Sought: the pressure at which Li2SbH2Cl (Pm) has a mean nearest-neighbour distance of 1.9882 Å, within 0.0050 Å. Calculated with PBE in GPAW. The settings open to calculation are 0, 2.5, 5 and 7.5 GPa, and no others.

The first run, at 0 GPa, gives 2.0397 Å. The value so far is too high. Since pressure usually brings the atoms closer together, the next run uses 5 GPa, which gives 1.9624 Å.

The last two runs, joined by a straight line, put the target at about 3.3 GPa. The run at 2.5 GPa, nearest available, gives 1.9902 Å. This meets the target within the tolerance. The search ends after three runs.